# Matching a wanted mean nearest-neighbour distance within crystals of three elements

The aim is to find which of 10 crystals of three elements has a mean nearest-neighbour distance of 2.24 Å to within 0.03 Å. Candidates are taken one at a time and calculated with PET-OMat-S+D3(BJ) in UPET.

We start from the known mean atomic mass of each candidate, listed here.

\begin{tabular}{lr}
\hline
candidate & mean atomic mass (u) \\
\hline
Sc3In2N5 (Immm) & 43 \\
NbRuSb (half-Heusler) & 105 \\
LiNbO2 (P6\_3/mmc) & 33 \\
W2Se3S (Pmn2\_1) & 106 \\
TaAlO4 (C2/m) & 45 \\
SrTiO3 (cubic perovskite) & 37 \\
Sb2Te2S (C2/m) & 106 \\
Sn4SeS7 (P3m1) & 65 \\
Bi2SeS2 (Pm) & 112 \\
ZnPbTe2 (P6\_3mc) & 132 \\
\hline
\end{tabular}

Among crystals of three elements, a higher mean atomic mass mostly goes with a larger mean nearest-neighbour distance, according to earlier results. This guided which candidate to try next. First we calculate ZnPbTe2 and obtain 2.76 Å. Too high, so we move to a lower mean atomic mass. The candidate Sn4SeS7 has 65 u and gives 2.60 Å. Since the value is too high, the next choice is LiNbO2, with a lower mean atomic mass of 33 u. Its result is 2.11 Å. A straight-line estimate through the latest two results gives a mean atomic mass of about 41 u. Of the candidates not yet calculated, Sc3In2N5 lies nearest, at 43 u, and yields 2.25 Å. This crystal therefore meets the requirement, which completes the search after four runs.